## Locating the biaxial strain in the (110) plane at which Ba2NbRuO6 (P4/mmm) attains a given density

At which biaxial strain in the (110) plane does the density of Ba2NbRuO6 (P4/mmm) come to 6.587 g/cm³, to within 0.010 g/cm³? This question is addressed through MACE-MPA-0 calculations carried out in MACE 0.3.16. Runs are possible at 0, +0.8, +1.6 and +2.4 % and at no other settings.

The initial run was made at 0 % and produced 6.676 g/cm³. It is established that stretching a crystal usually lowers its density. Given that the value so far is too high, the next setting to examine is +1.6 %, and its result is 6.559 g/cm³. The target is bracketed by the runs at 0 % and +1.6 %. An intermediate setting, +0.8 %, gives 6.618 g/cm³. Although the target of 6.587 g/cm³ lies between the results of the neighbouring settings +0.8 % and +1.6 %, neither result is within the tolerance, and the search concludes here. The closest is +1.6 %, with 6.559 g/cm³. A linear estimate between the two results puts the target near +1.22 %.